The question is at which shear strain between [1-100] and [0001] the band gap of AlSb (wurtzite) reaches 2.14 eV, within 0.01 eV. I answer it with B3LYP calculations in PySCF 2.15.1. The crystal structures were relaxed beforehand with PBEsol. My calculations are restricted to the settings 0, +1.5, +3 and +4.5 %, so I cannot evaluate any value in between.

The first run, at 0 %, gives 2.22 eV.
I began at the extreme setting of the range. That result was above the target, which leaves only the settings on one side. With +3 % I get 2.17 eV.
The linear estimate from the last two runs is about +4.8 %. The closest setting is +4.5 %. It gives 2.13 eV.
That meets the target of 2.14 eV within the tolerance, and the search ends after three runs.